### Dependence of the density of GaInTeSe (R3m) on biaxial strain in the (0001) plane

The target is a density of 5.99 g/cm³ ± 0.02 g/cm³ for GaInTeSe (R3m). The biaxial strain in the (0001) plane is varied, and each setting is evaluated with LDA in GPAW. Only the settings -3, -1.5, 0, +1.5 and +3 % can be used for the runs.

An initial calculation at 0 % resulted in 5.77 g/cm³.
Because stretching a crystal usually lowers its density, a result that is too low indicates on which side the next setting lies. −3 % was therefore run, giving 5.99 g/cm³.
With this result inside the tolerance, the search was concluded after two runs.